## Target band gap of La2O3 (P-3m1) and the corresponding share of La replaced by Y

We require the share of La replaced by Y that brings the band gap of La2O3 (P-3m1) to 4.510 eV (tolerance 0.020 eV). Runs were made with the unnamed code at the r2SCAN level. Calculations can only be run at the following settings: 0, 25, 50, 75 and 100 %.

At 0 % the result is 4.226 eV. Because the first setting was at the edge of the range and its value was too low, the remaining settings all lie in one direction. 25 % follows and returns 4.299 eV. On a linear estimate the target lies at roughly 97 %, so the next run was at 100 %. It gives 4.687 eV. A straight line through the last two runs suggests 66 %. The nearest setting that can be used is 75 %, giving 4.504 eV. That lies within tolerance, and no further runs are needed.